The aim here is to find the biaxial strain in the (0001) plane at which the minimum direct gap of GaIn3O6 (R3) reaches 1.319 eV, within 0.020 eV. This is done with calculations using PBEsol in Quantum ESPRESSO. Calculations can only be carried out at the following settings: -1, 0, +1 and +2 %.

Starting at 0 %, the calculated value is 1.431 eV. The result lies above the target, but with only one run it is not clear which way to move. A second run at +1 % gives 1.371 eV. Following a straight line through the last two points, the target should be reached at about +1.9 %. At +2 %, the closest setting available, the result is 1.288 eV. In the end, no setting meets the tolerance. The target of 1.319 eV is bracketed by the neighbouring settings +1 % and +2 %, of which +2 % is closer, giving 1.288 eV. If the result changes linearly between them, the target would be reached at about +1.6 %.